This search looked for a crystal among 12 films that contain titanium whose density of states near the Fermi level was 0.579 states/eV per atom to within 0.020 states/eV per atom. Each candidate was calculated separately with PBEsol in the unnamed code. For each candidate, mean nearest-neighbour distance was available from earlier calculations and is shown here.

```
candidate	crystal structure	film	mean nearest-neighbour distance (Å)
TiSb2(101)	–	11 Å, Sb at the surface	2.791
TiNbAlC(11-20)	P-6m2	4.6 Å	2.220
TiSe(11-20)	NiAs type	8.4 Å	2.488
HfTiN(010)	Cmmm	7.5 Å	2.107
Ti10Ta5Bi3P2(110)	–	12 Å, P at the surface	2.741
Ti3Ta2NbC3(11-20)	–	9 Å, Nb at the surface	2.076
HfTiSi4(110)	F222	8.4 Å	2.530
Ti2N(100)	I4_1/amd	4.1 Å	2.043
LaTiGe2(001)	Cmcm	6.2 Å	2.707
Ti3Ir3S2O10(100)	–	10 Å, S at the surface	1.997
Ti3Cr2N5(100)	C2/m	17.0 Å	1.973
HfTi2N3(10-10)	P-3m1	7.9 Å	2.018
```

For films that contain titanium, earlier results indicated that density of states near the Fermi level mostly rose with mean nearest-neighbour distance, with a larger mean nearest-neighbour distance giving a higher density of states near the Fermi level. Candidates were chosen accordingly.

For the first candidate, TiSe(11-20), the calculated density of states near the Fermi level was 0.826 states/eV per atom.

The value was too high. The search moved to a smaller mean nearest-neighbour distance with HfTiN(010) (2.107 Å), which gave 0.934 states/eV per atom.

HfTiN(010) went against the expected trend, moving the result away from the target. Since mean nearest-neighbour distance did not account for this alone, the search continued. Being too high, the value called for a crystal with a smaller mean nearest-neighbour distance. Ti3Cr2N5(100), at 1.973 Å, was chosen and gave 0.368 states/eV per atom.

A straight line through the last two results put the target at a mean nearest-neighbour distance of about 2.023 Å. Of the remaining candidates, HfTi2N3(10-10) came nearest, with 2.018 Å, and it gave 0.505 states/eV per atom.

The result was below the target, so the next candidate had a larger mean nearest-neighbour distance. This was Ti3Ta2NbC3(11-20) (2.076 Å), which gave 0.791 states/eV per atom.

The last two results, joined by a straight line, suggested a mean nearest-neighbour distance of about 2.033 Å. The next run was therefore for Ti2N(100), at 2.043 Å, and gave 0.574 states/eV per atom.

This crystal was within the tolerance of the target, and the search ended after six runs.